Search for the biaxial strain in the (100) plane that sets the volume per atom of YScGa4N6 (Cm)

The aim is to find the biaxial strain in the (100) plane at which YScGa4N6 (Cm) has a volume per atom of 12.872 Å³, within 0.020 Å³. The volume per atom is calculated with PET-OMAD-S in UPET. Calculations are available only at -1.6, -0.8, 0, +0.8 and +1.6 %.

A first calculation at 0 % gives 12.679 Å³. Given that stretching a crystal usually gives it more volume and that the present value is too low, the next run uses +0.8 %. Its result is 12.775 Å³. A straight line through the last two runs reaches the target at about +1.61 %. The nearest available setting is +1.6 %, which gives 12.873 Å³. This meets the target of 12.872 Å³ within the tolerance, and no further runs are needed.